Dependence of the density of Co4NiRh (P3m1) on pressure

We searched for the pressure at which the density of Co4NiRh (P3m1) equals 9.727 g/cm³ to within 0.020 g/cm³. All runs used PET-OMat-S as implemented in UPET 0.3.1. Only the settings 0, 2, 4 and 6 GPa can be computed.

A first calculation at 0 GPa yielded 9.514 g/cm³.

So far the result is too low. It is known that pressure raises the density. The search therefore moves to 2 GPa. There the value is 9.621 g/cm³.

A linear estimate from the last two runs places the target near 4.0 GPa. We used the nearest available setting, 4 GPa, and obtained 9.738 g/cm³.

This meets the tolerance. In total, the search required three runs.